This section determines the strain along [0001] under uniaxial stress at which the density of Ti (P6/mmm) reaches 4.511 g/cm³, within 0.004 g/cm³. The answer is obtained from MEAM calculations in LAMMPS. The available runs are restricted to the settings -1.5, -0.75, 0, +0.75 and +1.5 %.

The initial run is made at 0 % and gives 4.479 g/cm³. It is known that stretching a crystal usually lowers its density. With the present value too low, the appropriate next setting is -1.5 %, and it gives 4.520 g/cm³. Because the target falls between the results for -1.5 % and 0 %, the calculation is repeated at -0.75 %, between them, giving 4.499 g/cm³. Neither -1.5 % nor -0.75 %, which are neighbours among the available settings, gives a result within the tolerance, although the target of 4.511 g/cm³ lies between them. The nearest is -1.5 % with 4.520 g/cm³. Interpolating linearly, the target would be reached at about -1.18 %.